Using SIESTA 5.4.2 with PW91, candidates from 8 crystals of three elements are calculated one by one until one has a formation energy of −0.43 eV/atom within 0.04 eV/atom. Earlier calculations give the mean nearest-neighbour distance of each candidate:

| candidate | structure | mean nearest-neighbour distance (Å) |
|---|---|---|
| Cu2AgSn | P3m1 | 2.705 |
| Al2CuAg | Imm2 | 2.667 |
| GaCuO2 | P6_3/mmc | 1.911 |
| Cr2TeSe | P-3m1 | 2.777 |
| ZrHfC2 | R-3m | 2.338 |
| GeSb2Se4 | I-4m2 | 2.858 |
| K10IN3 | P-6m2 | 2.909 |
| Pd2SiGe | Pmn2_1 | 2.509 |

Earlier results for crystals of three elements show that those with a larger mean nearest-neighbour distance mostly have a higher formation energy. This guides the choice.

The first candidate is GeSb2Se4, and its formation energy comes out as −0.18 eV/atom.

Too high. Turning to a smaller mean nearest-neighbour distance, the next candidate is Cu2AgSn (2.705 Å), which gives 0.13 eV/atom.

Against expectation, Cu2AgSn lands further from the target. Clearly mean nearest-neighbour distance alone does not decide, and the search continues. With the value too high, Pd2SiGe is tried next for its smaller mean nearest-neighbour distance of 2.509 Å. Result: −0.45 eV/atom.

This crystal is the one sought, matching −0.43 eV/atom. The search ends after three runs.